Ga3InS4 (P3m1): mean nearest-neighbour distance against strain along [1-100] under uniaxial stress

Which strain along [1-100] under uniaxial stress brings the mean nearest-neighbour distance of Ga3InS4 (P3m1) to 2.3858 Å? We accept results within 0.0010 Å. Each run is done with MACE at the MACE-MPA-0+D3(BJ) level. Only the settings -3, -1.5, 0, +1.5 and +3 % are available for runs.

Starting point: -3 %. This gives 2.3757 Å. The last result is too low. The relevant physics is that stretching a crystal usually moves its atoms apart. 0 % lies on the side this suggests. Its result is 2.3950 Å. The last two runs suggest, by a straight line, a setting of about -1.4 %. The closest we can use is -1.5 %. It gives 2.3851 Å. That is within the tolerance of the target. The search ends here.

All runs from this page are collected here. They appear in the order they were made.

```
strain (%)  mean nearest-neighbour distance (Å)
-3                                       2.3757
0                                        2.3950
-1.5                                     2.3851
```